This section determines the strain along [010] under uniaxial stress that gives W4SeS7 (Pm) a transverse strain of -0.075 %, within 0.020 %, from PBE+D3(BJ) calculations in GPAW. The available settings are limited to -1, -0.5, +0.5 and +1 %.

Our starting point is +1 %, with a result of -0.172 %.

So far the result is too low. From physics, a crystal that is stretched in one direction usually shrinks across it. This points to +0.5 %, and the run gives -0.085 %.

This satisfies the tolerance, and the search concludes.